For FeCoSn2 (P6/mmm), the share of Co replaced by Ni is varied until the lattice parameter c comes within 0.0040 Å of 8.7696 Å. All runs use PBE in Quantum ESPRESSO. No setting other than 0, 33.3, 66.7 and 100 % is open for a run.

The search starts at 100 %. The result there is 8.8105 Å. The search began at the end of the range. That first value was too high. So the remaining settings all lie on one side. Next comes 33.3 %, which gives 8.7702 Å. This lies close enough to the target of 8.7696 Å. The search stops after two runs.